Suppose we need the lattice parameter c of Li2NbOsS6 (R-3) to be 16.4257 Å, within 0.0200 Å. Calculations with SevenNet-l3i5 in SevenNet tell us which pressure achieves this. Calculations are available only at the following settings: 0, 2, 4, 6 and 8 GPa.

Starting at 0 GPa, the result is 16.5204 Å. With the result too high, we can rely on a simple physical fact: pressure usually shortens the lattice parameters. The setting that this suggests next is 4 GPa, and it gives 16.3373 Å. Following a straight line through the previous two results leads to about 2.1 GPa, so the next run is at 2 GPa. It gives 16.4236 Å. The result lies within the tolerance of the target value, so no further runs are needed.

To summarise the procedure, the runs are set out below in the order in which they were carried out.

```
pressure (GPa)	c (Å)
0	16.5204
4	16.3373
2	16.4236
```